Calculations with PBEsol+D3 in SIESTA 5.4.2 serve to find the biaxial strain in the (0001) plane that brings the band gap of InCuSi2O6 (R3) to 0.384 eV, to within 0.004 eV. Before these calculations, the geometries were relaxed with HSE06. Calculations are available only at -0.5, 0, +0.5 and +1 %, so the answer must be chosen from these settings.

The search begins at -0.5 % with a value of 0.408 eV. The value from the first run, made at a limiting setting, exceeds the target. The search therefore continues on the only side left, where 0 % gives 0.381 eV. This meets the target of 0.384 eV within the tolerance, and no further runs are needed.